# Identifying a crystal with a prescribed Debye temperature among crystals that contain tantalum

The goal was to identify which of 11 crystals that contain tantalum has a Debye temperature of 367.26 K to within 10.00 K. For this purpose, the Debye temperature was calculated with PET-OMAD-S in UPET, one candidate after another. Earlier calculations provide the volume per atom for each candidate, and these values are collected in the following table.

```
candidate    structure  volume per atom (Å³)
Ta3VN4           P-6m2                 10.13
Ta12Si2GeSn       Fm-3                 16.86
TaSiGe          P4/nmm                 15.84
Ta2Nb2CN          P3m1                 13.47
TaVN2             Imm2                  9.60
TaIr            P4/mmm                 15.61
Ta2C         CdI2 type                 13.59
TiTa2Nb2C5          Cm                 10.78
HfTa2NbC4         P2/m                 11.24
ZrTaCN          P4/mmm                 11.36
Ta5SbAs3            Cm                 18.66
```

Earlier results for crystals that contain tantalum link a larger volume per atom to a lower Debye temperature in most cases, and this tendency served as a guide in choosing among them.

The search started with TaVN2, whose Debye temperature comes out as 684.74 K. As the value lies above the target, the search continued with Ta12Si2GeSn, which has a larger volume per atom of 16.86 Å³ and gives 305.88 K. Going by a linear estimate through the last two results, the target lies at a volume per atom near 15.68 Å³. Among the remaining crystals, TaIr is closest with 15.61 Å³, and it gives 310.49 K. The value falls short of the target, and we therefore selected Ta2C, whose volume per atom of 13.59 Å³ is smaller. Its calculation gives 374.21 K. With agreement within the tolerance, this crystal is the one sought, found after four runs.